At what pressure is the lattice parameter c of MgSnN2 (P3m1) equal to 5.39 Å, within 0.01 Å? We settle this with PBEsol calculations in VASP. In this set of calculations, runs are possible at 0, 5, 10 and 20 GPa and nowhere in between.

Starting at 20 GPa, we obtain 5.26 Å. We are too low at the moment. Recall that pressure usually shortens the lattice parameters. Following that, we try 5 GPa next, which gives 5.46 Å.

Drawing a straight line through the last two results, we expect the target at about 10.3 GPa. At 10 GPa, the nearest setting we can use, the result is 5.39 Å. This lands close enough to 5.39 Å, and we stop.